Tuning the bulk modulus of NaF (rock salt) through the share of F replaced by Br

The bulk modulus of NaF (rock salt) is to be brought to 23.25 GPa, within 0.90 GPa, by choice of the share of F replaced by Br. Runs at several settings are calculated with PBEsol in VASP 6.6.1. The runs are restricted to 0, 25, 50, 75 and 100 %.

The first run is made at 100 %, and 21.55 GPa is obtained. Too low a value was returned by the first run, made at an extreme setting. This left settings on a single side, of which 75 % was taken next. It gave 23.68 GPa. Since the tolerance is satisfied, the search stops at this point, after two runs.